I looked for the strain along [110] under uniaxial stress at which the minimum direct gap of Si4GeC5 (I-4) hits 1.947 eV (tolerance 0.020 eV), using PBE in VASP 6.6.1. The structures were relaxed with PBEsol beforehand. Runs are only available at -3, -2, -1 and 0 %.

A first run at 0 % gives 2.079 eV. The value from the first run, at the edge of the available settings, is too high. That leaves one direction only, and -1 % gives 1.953 eV. That is within the tolerance, so the search stops here.